# Exercise: finding a wanted defect formation energy among zinc vacancies

Problem: which of 11 zinc vacancies has a defect formation energy of 2.027 eV, within 0.100 eV? We calculate the defect formation energy one candidate at a time, with PET-OMat-S+D3(BJ) in UPET. We already know the outward shift of the neighbours for every candidate from earlier calculations. They are collected in the following table.

<table>
<tr><th>candidate</th><th>crystal structure</th><th>defect</th><th>mean outward shift of neighbours (Å)</th></tr>
<tr><td>Zn3CdHgS5</td><td>R3m</td><td>Zn vacancy (site 1 of 3), cell of 29 atoms</td><td>-0.05</td></tr>
<tr><td>ZnHgS2</td><td>Cm</td><td>Zn vacancy, +0.5% biaxial strain in the (10-10) plane, cell of 31 atoms</td><td>-0.07</td></tr>
<tr><td>Mg2ZnCdO4</td><td>Cm</td><td>Zn vacancy, cell of 31 atoms</td><td>0.22</td></tr>
<tr><td>ZnS</td><td>P6_3mc</td><td>Zn vacancy (site 3 of 4), cell of 47 atoms</td><td>-0.11</td></tr>
<tr><td>MgZnO2</td><td>P3m1</td><td>Zn vacancy, cell of 35 atoms</td><td>0.18</td></tr>
<tr><td>BaZnAsF</td><td>P4/nmm</td><td>Zn vacancy, cell of 31 atoms</td><td>0.01</td></tr>
<tr><td>Li4Zn4As3P</td><td>P-43m</td><td>Zn vacancy, cell of 23 atoms</td><td>-0.03</td></tr>
<tr><td>MgZnCl4</td><td>P2/m</td><td>Zn vacancy, cell of 23 atoms</td><td>0.06</td></tr>
<tr><td>Zn5CdS6</td><td>P3m1</td><td>Zn vacancy (site 2 of 5), cell of 35 atoms</td><td>-0.11</td></tr>
<tr><td>MgZnCdO3</td><td>P3m1</td><td>Zn vacancy, cell of 23 atoms</td><td>0.21</td></tr>
<tr><td>ZnGeP2</td><td>I-42d</td><td>Zn vacancy, cell of 31 atoms</td><td>-0.29</td></tr>
</table>

We can use a trend found in earlier results for zinc vacancies. In these crystals, the defect formation energy is mostly higher where the outward shift of the neighbours is larger. That guides our choice.

We start with the Zn vacancy in MgZnCdO3. The calculation gives 5.593 eV. Too high. Next comes the Zn vacancy in ZnS, with a smaller outward shift of the neighbours of -0.11 Å. It yields 2.093 eV. This lies within the tolerance. The search therefore stops at this crystal.